Choice of a crystal among crystals of space group P-3m1 by elastic constant C11

An elastic constant C11 of 86.3 GPa, within 4.0 GPa, is the target for a search among 9 crystals of space group P-3m1. The calculations use PBE+D3(BJ) in VASP 6.6.1, one candidate after another. The mean nearest-neighbour distance of each candidate is known from earlier calculations and is listed below.

```
candidate  mean nearest-neighbour distance (Å)
Hf2TeSe3                                  2.72
Sn3PbI8                                   3.19
SnPb3I8                                   3.21
Hf2TiSe6                                  2.63
GeSeS                                     2.49
ReTeSe                                    2.58
ZrHfS4                                    2.55
HfSnTe4                                   2.91
SbTe                                      3.02
```

The search is guided by a trend seen in earlier results for crystals of space group P-3m1: where the mean nearest-neighbour distance is larger, the elastic constant C11 is mostly lower.

The search starts with ZrHfS4, which gives 142.7 GPa.

The value is too high. With a larger mean nearest-neighbour distance of 3.02 Å, SbTe is next and gives 86.7 GPa.

Its result meets the target of 86.3 GPa within the tolerance, and the search among the crystals ends.